Of 12 films with (001) faces that contain copper, the aim was to identify one with a surface energy of 1.015 J/m², to within 0.050 J/m². The surface energy was obtained with EAM in LAMMPS, candidate by candidate. Before the search, the mean nearest-neighbour distance of every candidate was available from earlier work, and these values were tabulated as follows.

```
candidate	crystal structure	film	mean nearest-neighbour distance (Å)
Co2Ni2Cu(001)	Immm	6.2 Å	2.478
TiCu2(001)	Cmcm	10.9 Å	2.571
CoCu2(001)	I4/mmm	11.0 Å	2.524
Ni2Cu5(001)	C2/m	14.9 Å	2.517
Cu5Au(001)	P2/m	12.8 Å	2.554
Al2Cu(001)	Immm	4.1 Å	2.612
Al5Cu(001)	P2/m	6.7 Å	2.664
Al2Cu3(001)	C2/m	12.9 Å	2.512
Al2CuAg2(001)	Immm	6.8 Å	2.691
AlCu(001)	Pmmn	10.3 Å	2.510
Cu3Au2(001)	C2/m	5.6 Å	2.530
Al4Cu(001)	Immm	21.1 Å	2.653
```

For films with (001) faces that contain copper, a larger mean nearest-neighbour distance had mostly coincided with a lower surface energy in earlier results, so candidates were selected with this in mind.

Starting with AlCu(001), the surface energy was found to be 1.194 J/m². Since the result was too high, the next candidate was chosen with a larger mean nearest-neighbour distance. This was CoCu2(001) (2.524 Å), which gave 1.466 J/m². For CoCu2(001) the result went the wrong way, which showed that the mean nearest-neighbour distance alone did not determine the outcome. The search was nevertheless continued. To bring the value down, the search moved to a larger mean nearest-neighbour distance: TiCu2(001), with 2.571 Å, gave 1.561 J/m². With TiCu2(001), the value moved further from the target, against expectation. This indicated that other factors besides the mean nearest-neighbour distance played a part, and the search continued. To bring the value down, the search moved to a larger mean nearest-neighbour distance: Al4Cu(001), with 2.653 Å, gave 1.020 J/m². This was the crystal that had been sought, and the search ended there.